Here the goal is a mean nearest-neighbour distance of 1.816 Å for Sc2Ge2O7 (C2/m), to within 0.001 Å, by adjusting the biaxial strain in the (100) plane. I did the calculations with MACE-MPA-0 in MACE 0.3.16. Keep in mind that I can only compute at -3, -1.5, 0, +1.5 and +3 %.

At +3 % the first calculation gives 1.839 Å. The result so far is too high, and stretching a crystal usually moves its atoms apart. That points to +1.5 %, and the run there gave 1.830 Å. The straight line through the last two results hits the target around -0.8 %. The closest setting is -1.5 %, and that gives 1.816 Å. Since this is within the tolerance, I ended the search here.